The aim is a crystal with a minimum direct gap of 0.86 eV, within 0.03 eV, chosen from 8 crystals that contain cadmium. Candidates are calculated one by one with PBE+U in Elk 10.4.9. I should add that the structures themselves were relaxed earlier with PBE, not with the method used for these values. The following table gives the mean atomic mass of the candidates, which is known beforehand.

| candidate | mean atomic mass (u) |
|---|---|
| CdZnS2 (P-4m2) | 60.5 |
| ZnCdSeS (P3m1) | 72.2 |
| ZnCdTe2 (P-4m2) | 108.2 |
| ZnCdSe2 (P-4m2) | 83.9 |
| Cd2SeS (P-4m2) | 84.0 |
| CdF2 (fluorite) | 50.1 |
| CdS (zinc blende) | 72.2 |
| Zn3CdSe2S2 (Cmm2) | 66.3 |

I rely on a pattern seen earlier for crystals that contain cadmium: those with a higher mean atomic mass mostly show a smaller minimum direct gap.

For CdS, the first candidate, I find 1.04 eV.

The result is too high. The next candidate should have a higher mean atomic mass, so I take Cd2SeS, with 84.0 u, and obtain 0.70 eV.

From a linear estimate based on the last two results, the target should lie near a mean atomic mass of 78.4 u. The closest remaining candidate is ZnCdSe2 (83.9 u). It gives 0.85 eV.

The result lies within the tolerance of the target, which makes this the crystal I wanted.